The search seeks, among 8 crystals that contain chlorine, one with an effective electron mass of 0.432 mₑ to within 0.007 mₑ, calculating each candidate in turn with TPSS in Quantum ESPRESSO 7.5. All structures are those obtained by prior relaxation with PBEsol.

The table lists the band gap of each candidate as obtained in earlier calculations.

| candidate | structure | band gap (eV) |
|---|---|---|
| CsKCd2Cl6 | Fm-3m | 2.160 |
| BaClF | P4/nmm | 5.650 |
| CuCl | wurtzite | 0.865 |
| Na3BrCl2 | P-3m1 | 4.650 |
| Rb3BrCl2 | P-3m1 | 5.058 |
| Cs3BrCl2 | P-3m1 | 5.207 |
| ZrPCl | P-4m2 | 0.564 |
| K3BrCl2 | P-3m1 | 5.122 |

Among crystals that contain chlorine, a larger band gap has mostly gone with a larger effective electron mass in earlier results. The choice of candidates follows this rule. Calculation begins with Na3BrCl2, whose effective electron mass is 0.374 mₑ. To raise the result, BaClF, with a larger band gap of 5.650 eV, is calculated next: 0.546 mₑ. From the last two results, a linear estimate gives a band gap of about 4.987 eV. The closest candidate left is Rb3BrCl2 (5.058 eV), which gives 0.415 mₑ. The last two results, joined by a straight line, point to a band gap near 5.135 eV. Among those left, K3BrCl2 at 5.122 eV is closest, and it gives 0.428 mₑ. This meets the target of 0.432 mₑ within the tolerance, so the crystal is the one looked for.